We look for the biaxial strain in the (0001) plane that brings the mean nearest-neighbour distance of HfTi3C3N (R3m) to 2.1736 Å, with a tolerance of 0.0007 Å, using PET-OMat-S calculations in UPET. The runs are restricted to -1.5, -1, -0.5 and 0 %, and no other settings can be used.

Starting at 0 %, we obtain 2.1834 Å. Our value is too high. It is known that stretching a crystal usually moves its atoms apart, so the search continues with −0.5 %. This gives 2.1783 Å. A straight line through the last two runs reaches the target at about −0.96 %. The nearest available setting is −1 %, which gives 2.1734 Å. With 2.1734 Å at −1 %, the target is met, after three runs in all.

All of the runs mentioned in this section are set out in the table below, in order of when they were carried out.

| strain (%) | mean nearest-neighbour distance (Å) |
|---|---|
| 0 | 2.1834 |
| −0.5 | 2.1783 |
| −1 | 2.1734 |